In this section I try to find which of 10 films that contain nitrogen has a density of states near the Fermi level of 0.29 states/eV per atom to within 0.02 states/eV per atom, calculating the density of states near the Fermi level of one candidate after another with PBE in VASP.

The mean nearest-neighbour distance of each candidate is already known from earlier calculations and is listed in the table below.

| candidate | crystal structure | film | mean nearest-neighbour distance (Å) |
|---|---|---|---|
| Zr2TiN3(110) | I4/mmm | 6.8 Å | 2.16 |
| HfMoCN(11-20) | P3m1 | 9.0 Å | 2.12 |
| NbMo2N3(11-20) | – | 9 Å, Nb at the surface | 2.13 |
| Hf4C3N(11-20) | R-3m | 8.2 Å | 2.21 |
| V2CN(110) | P4/mmm | 8.3 Å | 2.00 |
| SrN2(001) | I4/mmm | 12.6 Å | 1.66 |
| Hf2TiN3(10-10) | P-3m1 | 10.9 Å | 2.11 |
| TaVN2(11-20) | P-6m2 | 7.2 Å | 2.04 |
| Ti2N(001) | I4_1/amd | 6.7 Å | 2.05 |
| ZrHf2CN2(010) | Imm2 | 6.9 Å | 2.22 |

Among films that contain nitrogen, previous results suggest that when the mean nearest-neighbour distance is larger, the density of states near the Fermi level is mostly lower, so this relation was used to select candidates.

The search begins with NbMo2N3(11-20), for which the calculation gives 0.65 states/eV per atom. The value is above the target, so the search moves to a candidate with a larger mean nearest-neighbour distance. This is ZrHf2CN2(010), whose mean nearest-neighbour distance is 2.22 Å, and it gives 0.28 states/eV per atom. This is close enough to the target of 0.29 states/eV per atom, so this crystal is the one that was sought, found after two runs.